The aim is to find which of 14 crystals of four elements has an effective hole mass of 0.55 mₑ, within 0.06 mₑ. The effective hole mass is calculated for one candidate at a time, with PBEsol in CP2K. Earlier calculations give the band gap of every candidate. These values are collected in the table below.

| candidate | band gap (eV) |
|---|---|
| AlCd2AgSe4 (I-42m) | 0.59 |
| HfSi2SnO8 (Pmmm) | 1.87 |
| YCuSeO (R3m) | 0.82 |
| LaScNb2O8 (I-4) | 3.44 |
| Li2TlBiCl6 (Fm-3m) | 1.39 |
| La2HfPbO6 (R-3) | 2.31 |
| SrCaC2O6 (R-3) | 4.94 |
| BaCdSO (Cmcm) | 1.45 |
| Cs2Tl2BrCl5 (I4mm) | 0.52 |
| NaPdPSe4 (I4/mcm) | 0.64 |
| ZnCdHgS3 (C2) | 0.64 |
| LiAlCd2Se4 (I-42m) | 1.52 |
| Ba2MgSO6 (Fm-3m) | 0.94 |
| Mg2GeSnS6 (R3) | 0.78 |

Earlier results for crystals of four elements point to a relation between band gap and effective hole mass. A larger band gap mostly comes with a larger effective hole mass. The search is guided by this relation.

The first candidate is Li2TlBiCl6. Its effective hole mass comes out as 0.16 mₑ.

Since the result is too low, La2HfPbO6 is chosen next for its larger band gap of 2.31 eV. It yields 0.90 mₑ.

Line through the last two results: band gap ≈ 1.87 eV. Nearest candidate left is HfSi2SnO8 at 1.87 eV. It gives 1.52 mₑ.

With HfSi2SnO8, the search moved away from the target despite the rule of thumb. The band gap is only part of the picture. Since the result is too high, BaCdSO is chosen next for its smaller band gap of 1.45 eV. It yields 0.58 mₑ.

This crystal is therefore the one that was sought.